One candidate at a time, calculations with PET-MAD-S 1.6 in UPET determine the bulk modulus until one of 9 crystals that contain zirconium gives 167 GPa within 3 GPa.

The table below lists the mean nearest-neighbour distance for each candidate, taken from earlier calculations.

```
candidate              mean nearest-neighbour distance (Å)
Zr4C3N (Pm-3m)                                      2.3432
ZrTiSi2 (P2_1/m)                                    2.5330
ZrPdSn (half-Heusler)                               2.7511
ZrN (NiAs type)                                     2.2938
Zr3Hf2N5 (R-3m)                                     2.2701
ZrHfN2 (P4mm)                                       2.2571
Zr3Nb5Si8 (Pm)                                      2.5224
Zr2Hf3N5 (R-3m)                                     2.2632
MgZrAlIr (F-43m)                                    2.7930
```

Among crystals that contain zirconium, a larger mean nearest-neighbour distance mostly goes with a lower bulk modulus, according to earlier results. The search uses this to choose candidates.

The search starts with ZrPdSn, whose bulk modulus comes out at 122 GPa. Too low. A candidate with a smaller mean nearest-neighbour distance follows, namely Zr3Nb5Si8 at 2.5224 Å, and yields 167 GPa. The crystal therefore fits the target, which ends the search.